This section seeks, among 11 molybdenum-doped crystals that contain cobalt, a crystal whose change in volume per atom equals −0.63 % to within 0.09 %, with each candidate calculated in turn using PET-OMat-S as implemented in UPET. Previous calculations supply the distance to the site's neighbours of all candidates considered here, which are listed in the following table.

| candidate | crystal structure | defect | mean distance to neighbours (Å) |
|---|---|---|---|
| ZrCo2Si2 | I4/mmm | Mo-doped, cell of 25 atoms | 2.9511 |
| AlCo | CsCl type | Mo-doped, cell of 32 atoms | 2.4810 |
| TaNbCo4 | F-43m | Mo-doped, cell of 24 atoms | 2.7901 |
| Fe2Co3Ni3 | P-4m2 | Mo-doped, cell of 32 atoms | 2.5268 |
| NbCo2 | cubic Laves | Mo-doped, cell of 24 atoms | 2.7899 |
| Al4CoNiRu2 | R-3m | Mo-doped, cell of 32 atoms | 2.5896 |
| Al3FeCo4 | Im-3m | Mo-doped, cell of 32 atoms | 2.4841 |
| Mn2CoNi9 | P4/mmm | Mo-doped, cell of 48 atoms | 2.5244 |
| CoSi2 | fluorite | Mo-doped, cell of 24 atoms | 2.5439 |
| V7Co | Im-3m | Mo-doped, cell of 32 atoms | 2.5823 |
| Mn2CoGe | F-43m | Mo-doped, cell of 32 atoms | 2.5184 |

Previous results for molybdenum-doped crystals that contain cobalt suggest an opposing trend: where the distance to the site's neighbours is larger, the change in volume per atom is mostly smaller, and the search draws on this. Starting with Mo-doped V7Co, the calculation gives a change in volume per atom of 0.62 %. The result lies above the target, so the next candidate should have a larger distance to the site's neighbours. This is Mo-doped NbCo2, whose distance to the site's neighbours is 2.7899 Å, and it yields −0.59 %. This crystal is therefore the one that was sought, and the search ends here.